For InAuO (P-42m), the question was at which pressure its density would equal 9.927 g/cm³, to within 0.050 g/cm³. Runs with SevenNet-l3i5 in SevenNet 0.13.0 were made to answer it. Runs were possible at 0, 2, 4 and 6 GPa and at no intermediate or further settings.

The search began at 6 GPa, which gave 10.147 g/cm³. At this stage the result was too high. It is known that pressure raises the density, so the search moved to 2 GPa. There the value was 9.652 g/cm³. A linear estimate from the last two runs put the target at about 4.2 GPa, so the next run was made at the nearest available setting, 4 GPa. It gave 9.936 g/cm³. Since this fell within the tolerance, the search stopped after three runs.